Screening crystals of space group R-3m that contain tungsten for a target degree of spin polarisation near the Fermi level

Which of 12 crystals of space group R-3m that contain tungsten has a degree of spin polarisation near the Fermi level of 5.60 %, within 1.00 %? The degree of spin polarisation near the Fermi level is calculated with PBEsol in VASP for one candidate at a time. The table below lists the volume per atom of every candidate, taken from earlier calculations.

```
candidate  volume per atom (Å³)
CoNiW2Si2                 14.59
MnW                       13.61
Hf2VMn4W                  13.54
FeW3                      14.71
CoNiW4                    15.47
CoAgW4                    15.91
Al2FeCo4W                 11.81
Ti2VMn4W                  12.40
CrWN2                      9.35
MnW3                      14.66
CoCuW4                    15.68
TiAl3Co3W                 12.86
```

Guide for the choice: in earlier results on crystals of space group R-3m that contain tungsten, those with a larger volume per atom mostly had a lower degree of spin polarisation near the Fermi level.

Starting with Ti2VMn4W, the calculation gives 16.11 %. A candidate with a larger volume per atom should bring the value down. The next one is CoNiW2Si2, whose volume per atom is 14.59 Å³, and it gives 12.90 %. Above target. CoCuW4, whose volume per atom is larger at 15.68 Å³, gives 5.37 %. This crystal is the one sought. Search complete.